## Finding the strain along [1-100] under uniaxial stress that gives MoS2 (P6_3/mmc) a set minimum direct gap

Task: find the strain along [1-100] under uniaxial stress at which the minimum direct gap of MoS2 (P6_3/mmc) reaches 1.789 eV within 0.009 eV, using r2SCAN calculations in Quantum ESPRESSO 7.5. Before these calculations, the structures were relaxed using PBE+D3(BJ). The search is restricted to the settings -2, -1, 0, +1 and +2 %.

A first run at -1 % yields 1.875 eV. Too high, but which way to go is not yet known. At -2 %: 1.925 eV.

A linear estimate puts the target at about +0.7 %, so +1 % is next and gives 1.784 eV. This is within the tolerance of the target, so the search ends.